## Setting the volume per atom of GeSn2Te2Se (P-3m1) by varying the biaxial strain in the (10-10) plane

Which biaxial strain in the (10-10) plane gives GeSn2Te2Se (P-3m1) a volume per atom of 28.88 Å³, allowing 0.03 Å³? The answer comes from calculations with PBE, run in GPAW. Runs can only be done at -1.5, -1, -0.5 and 0 %. Nothing in between is available.

We start at 0 % and obtain 29.04 Å³. We know that stretching a crystal usually gives it more volume. With the value so far too high, the next setting to try is -1 %. It gives 28.68 Å³. A straight line through the two latest runs crosses the target at about -0.44 %. The run at -0.5 %, nearest to this, gives 28.86 Å³. This lies within the tolerance, and the search ends.

Each run described in this section is given in the table, ordered by when it was made.

```
strain (%)  volume per atom (Å³)
0                          29.04
-1                         28.68
-0.5                       28.86
```